Tuning the mean nearest-neighbour distance of MnFe3Ni4 (I4/mmm) by strain along [001] under uniaxial stress

Exercise: at which strain along [001] under uniaxial stress does the mean nearest-neighbour distance of MnFe3Ni4 (I4/mmm) reach 2.5119 Å, within 0.0007 Å? We answer this with MACE-MPA-0 calculations in MACE 0.3.16. Consider only 0, +0.5, +1 and +1.5 %, since runs at any other setting are not possible here.

At +1 %, the calculation yields 2.5162 Å. This is too high. One run does not show which direction lowers the value, so a second run is made at 0 %. It gives 2.5251 Å.

A straight line through the last two runs reaches the target at about +1.48 %. The nearest available setting is +1.5 %, which gives 2.5120 Å. The result is within the tolerance of the target value, so no further run is needed. The search took three runs.